H4CSN2 (Pnma): setting the effective electron mass by pressure

Calculations in the unnamed code with rVV10 are used here. They should find the pressure at which H4CSN2 (Pnma) reaches an effective electron mass of 1.299 mₑ, within 0.020 mₑ. We may pick from 0, 2, 4, 6 and 8 GPa. No other setting can be run.

First try: 0 GPa. This gives 1.524 mₑ. The first run used the setting at one end of the range. Its result was too high. Only settings on one side remain, so 4 GPa comes next. It gives 1.294 mₑ. That is close enough to 1.299 mₑ. The search stops after two runs. For exactly 1.299 mₑ, interpolation between runs gives about 3.91 GPa.